Finding the pressure that gives GaCuSe2 (I-42d) a target volume per atom

Goal of this workflow: a volume per atom of 20.5 Å³ (within 0.1 Å³) for GaCuSe2 (I-42d), reached by adjusting the pressure. Each run is a PBEsol calculation in VASP. Calculations are possible at 0, 2, 4 and 6 GPa, and at no other settings.

The first run, at 0 GPa, gives 21.5 Å³. The result so far is too high. Since pressure lowers the volume per atom, the next run moves to 2 GPa, which gives 21.0 Å³.

Going by a straight line through the two latest results, the target should be at roughly 4.0 GPa. So we take 4 GPa, the nearest available, and obtain 20.5 Å³. This is within the tolerance of the target, so the search stops here.

Here is the full list of runs described above, from first to last.

| pressure (GPa) | volume per atom (Å³) |
|---|---|
| 0 | 21.5 |
| 2 | 21.0 |
| 4 | 20.5 |